Using r2SCAN in VASP, we determine the biaxial strain in the (100) plane at which NbAl5AgW2 (Fmm2) attains a volume per atom of 15.84 Å³, to within 0.01 Å³. We compute this quantity only at -1, -0.5, 0, +0.5 and +1 %.

The first run, at 0 %, gives 15.93 Å³. With the current value too high, we turn to −1 %, because stretching a crystal usually gives it more volume. This run yields 15.80 Å³. From a linear estimate, the target lies at about −0.69 %. The nearest setting we can use is −0.5 %, and it yields 15.86 Å³. Neither −1 % nor −0.5 % yields a result within the tolerance, although the target of 15.84 Å³ lies between them. We report −0.5 % as the closest, with 15.86 Å³, and a straight line through both results meets the target at about −0.67 %.